Picking one of the crystals that contain silicon by its minimum direct gap

Which of 12 crystals that contain silicon has a minimum direct gap of 0.33 eV, give or take 0.07 eV? To answer this, we calculate the minimum direct gap of one candidate after another, using PBE in FLEUR MaX-R8.1. The crystal structures used here had been relaxed beforehand with PBEsol. The following table shows the known mean atomic mass of all candidates.

| candidate | mean atomic mass (u) |
|---|---|
| HfSiO4 (I4_1/amd) | 45 |
| Si5Ge (C2/m) | 36 |
| ZnSiO3 (Cm) | 28 |
| RuSi (P2_13) | 65 |
| SiSn (wurtzite) | 73 |
| Si7Sn (P-4m2) | 39 |
| SrSiGePbO6 (Pmmm) | 49 |
| SiGe5N8 (F-43m) | 36 |
| ZrSiC2 (P6_3mc) | 36 |
| Si4SnC5 (I-4) | 29 |
| SrCaSi (Pnma) | 52 |
| CdSiCS (P3m1) | 46 |

Among crystals that contain silicon, earlier results show that the minimum direct gap is mostly smaller when the mean atomic mass is higher, which gives us a sensible order in which to test the candidates.

We begin the search with ZrSiC2, obtaining a minimum direct gap of 0.93 eV.

Too high. A crystal with a higher mean atomic mass should bring us closer, so we try HfSiO4 with 45 u, which gives 5.89 eV.

The rule of thumb fails for HfSiO4, whose result lies further from the target than before. The mean atomic mass alone does not settle the matter, and we carry on. Since we are above the target, the next candidate should have a higher mean atomic mass. We choose SiSn, whose mean atomic mass is 73 u, and get 0.19 eV.

Since we are below the target, the next candidate should have a lower mean atomic mass. We choose SrCaSi, whose mean atomic mass is 52 u, and get 0.41 eV.

From the last two results, a linear estimate gives a mean atomic mass of roughly 60 u. Among the candidates left, RuSi is nearest with 65 u. The result is 0.33 eV.

The calculation for RuSi gives 0.33 eV, within the tolerance, so we stop here after five runs.